Calculations with PBEsol in VASP are used to find the biaxial strain in the (110) plane at which the mean nearest-neighbour distance of Ag4Cl3F (P4/mmm) comes to 2.4939 Å, to within 0.0004 Å. Calculations are available only at -1, -0.5, 0, +0.5 and +1 %.

Initially, a run is made at 0 %. It returns 2.4916 Å. The value obtained so far is too low. Since stretching a crystal usually moves its atoms apart, the next setting is +0.5 %, which gives 2.4926 Å. A straight line through the two most recent results suggests the target near +1.15 %. The closest available setting is at +1 %, and there the value is 2.4937 Å. The value is thus close enough to the target of 2.4939 Å, and the search concludes.